At which biaxial strain in the (110) plane does the mean nearest-neighbour distance of BaSrHfTiO6 (F-43m) come to 2.1348 Å, within 0.0020 Å? This is answered with calculations in UPET 0.3.1, using PET-OMat-S. The available settings are limited to 0, +1.2, +2.4 and +3.6 %.

A first calculation at 0 % yields 2.1801 Å. With the starting setting at the edge of what is available and its result above the target, the search can only proceed in one direction. It moves to +2.4 %, where the calculation returns 2.1474 Å.

The last two runs define a straight line. That line meets the target at about +3.3 %. The next run is at the nearest available setting, +3.6 %, and gives 2.1348 Å. This value is close enough to 2.1348 Å. The search ends after three runs.